We look among 11 crystals of space group P4/mmm that contain gold for one whose Young's modulus is 179.75 GPa, to within 3.00 GPa. Each candidate is calculated separately with EAM in LAMMPS. The table lists the volume per atom of every candidate, taken from earlier calculations.

\begin{tabular}{lr}
\hline
candidate & volume per atom (Å³) \\
\hline
AlAuPd6 & 15.229 \\
Ag3Au & 16.920 \\
FeNiAu2 & 14.121 \\
AuPd & 15.829 \\
Ag6AuPd & 16.582 \\
FeAuPd6 & 14.636 \\
Ni7Au & 11.604 \\
FeAuPt2 & 14.373 \\
Au6PdPt & 16.413 \\
MgAuPd6 & 15.677 \\
CoAu & 14.027 \\
\hline
\end{tabular}

Earlier results on crystals of space group P4/mmm that contain gold link the two properties. Where the volume per atom is larger, the Young's modulus is mostly lower, and this guides which candidate to try.

First candidate: Au6PdPt. Its Young's modulus comes out at 91.53 GPa.

The value falls short. A smaller volume per atom should help, so Ni7Au, at 11.604 Å³. It gives 178.37 GPa.

That fits, so the search stops with this crystal after two runs.